The question was at which pressure the volume per atom of BN (P-6m2) reaches 7.699 Å³, to within 0.040 Å³. I've tried to answer it with LDA calculations in SIESTA. Bear in mind that the only settings available for runs are 0, 1.5, 3 and 6 GPa.

Starting at 0 GPa, I obtained 8.445 Å³. So far the value had come out too high. As pressure lowers the volume per atom, the sensible next step was 3 GPa, and that run gave 7.991 Å³. A linear estimate from the last two points puts the target at roughly 4.9 GPa, so the next run was at 6 GPa, the closest available setting, giving 7.689 Å³. That falls within the tolerance, so no further runs were needed.